### A search for a given ionisation energy among films that contain oxygen

Using SIESTA 5.4.2 with PBEsol, candidates from 11 films that contain oxygen are calculated one by one until the ionisation energy matches 5.07 eV within 0.20 eV. Known from earlier calculations, the mean nearest-neighbour distance of each candidate is given in the following table.

```json
[
  {"candidate": "ZnO(10-10)", "crystal structure": "wurtzite", "film": "11.2 Å", "mean nearest-neighbour distance (Å)": 1.922},
  {"candidate": "LiGaO2(001)", "crystal structure": "I4_1/amd", "film": "6.4 Å", "mean nearest-neighbour distance (Å)": 1.991},
  {"candidate": "Si4SeO7(110)", "crystal structure": "–", "film": "12 Å, Se at the surface", "mean nearest-neighbour distance (Å)": 1.673},
  {"candidate": "BiVO4(110)", "crystal structure": "I4_1/amd", "film": "5.2 Å", "mean nearest-neighbour distance (Å)": 1.809},
  {"candidate": "La2O3(10-11)", "crystal structure": "P-3m1", "film": "11.8 Å", "mean nearest-neighbour distance (Å)": 2.286},
  {"candidate": "HfO2(100)", "crystal structure": "I4_1/amd", "film": "8.0 Å", "mean nearest-neighbour distance (Å)": 1.982},
  {"candidate": "ZrO2(100)", "crystal structure": "P4_2/nmc", "film": "9.0 Å", "mean nearest-neighbour distance (Å)": 2.059},
  {"candidate": "Bi2O3(010)", "crystal structure": "P2_1/c", "film": "16.2 Å", "mean nearest-neighbour distance (Å)": 2.195},
  {"candidate": "LiInO2(11-20)", "crystal structure": "R-3m", "film": "9.5 Å", "mean nearest-neighbour distance (Å)": 2.075},
  {"candidate": "SiO2(100)", "crystal structure": "–", "film": "8 Å, O at the surface", "mean nearest-neighbour distance (Å)": 1.743},
  {"candidate": "BaLa2HfO6(001)", "crystal structure": "–", "film": "9 Å, La at the surface", "mean nearest-neighbour distance (Å)": 2.169}
]
```

For films that contain oxygen, the mean nearest-neighbour distance and the ionisation energy mostly move in opposite directions in earlier results, with a larger mean nearest-neighbour distance going with a lower ionisation energy. The choice below follows this.

1. First, SiO2(100) is calculated, giving 8.62 eV.
2. Too high. A larger mean nearest-neighbour distance is needed, so LiInO2(11-20) (2.075 Å) is next, giving 5.34 eV.
3. With the value above the target, Bi2O3(010) is chosen for its larger mean nearest-neighbour distance of 2.195 Å. It yields 4.96 eV.

That is within the tolerance, so this crystal is the answer, found after three runs.